Calculations with WC in GPAW are used to determine the biaxial strain in the (001) plane at which the band gap of SiGeSnN4 (Cm) equals 1.100 eV, within a tolerance of 0.002 eV. The crystal structures had been relaxed with PBEsol before these calculations. Each run must use one of the following settings: -1, -0.5, 0, +0.5 and +1 %.

A first calculation is made at 0 %. The result is 1.087 eV.

This is too low. Since a single run does not show in which direction to proceed, a second run is made at −0.5 %. It gives 1.099 eV. The result falls within the tolerance, and the search stops after two runs.